## Searching crystals that contain bromine for a set elastic constant C33

Which of 12 crystals that contain bromine had an elastic constant C33 of 192.8 GPa, within 6.0 GPa? We calculated one candidate after another with MACE-MPA-0 in MACE. Each candidate's mean nearest-neighbour distance, taken from earlier calculations, is given in the table.

| candidate | structure | mean nearest-neighbour distance (Å) |
|---|---|---|
| Li3Ag2BrCl4 | R3m | 2.48 |
| Ti2BrN | P-6m2 | 2.34 |
| K2BrCl | P4/mmm | 3.39 |
| Cs2BrCl | P4/mmm | 3.70 |
| Cd2AsBr | R-3m | 2.88 |
| Co2BrN | P3m1 | 1.95 |
| Cs2Sr2Br3Cl3 | P-4m2 | 3.15 |
| Cs2Rb2Br2O | I4/mmm | 2.98 |
| Ta4CBr | P4mm | 2.47 |
| KAgIBr | R3m | 3.10 |
| Ca2SnPBr3 | P4/mmm | 2.93 |
| SrCaBr4 | R-3m | 3.12 |

The choice was guided by earlier results for crystals that contain bromine: a larger mean nearest-neighbour distance mostly went with a lower elastic constant C33.

The first candidate was Ti2BrN, with an elastic constant C33 of 294.2 GPa.

Since the result was too high, we chose Cs2Rb2Br2O, with a larger mean nearest-neighbour distance of 2.98 Å. It gave 29.9 GPa.

A linear estimate from the last two results gave a mean nearest-neighbour distance of about 2.59 Å. The closest remaining candidate was Li3Ag2BrCl4 (2.48 Å), which gave 46.7 GPa.

The result was below the target, so Ta4CBr came next, at a smaller mean nearest-neighbour distance of 2.47 Å. It gave 190.3 GPa.

This was the crystal being looked for, and the search ended there.